**Which share of In replaced by Ga gives ScIn3O6 (R3) the wanted density**

For ScIn3O6 (R3), we look for the share of In replaced by Ga at which the density equals 5.6 g/cm³ to within 0.1 g/cm³. Each run uses WC in SIESTA. The available runs cover 0, 33.3, 66.7 and 100 % and no other settings.

A first run at 66.7 % yields 6.0 g/cm³. The first value is too high, and one point gives no direction. The run at 0 % returns 6.4 g/cm³.

The last step went the wrong way, so the next run is at 100 %, on the other side. It gives 5.6 g/cm³. With this, the target is met and the search is complete.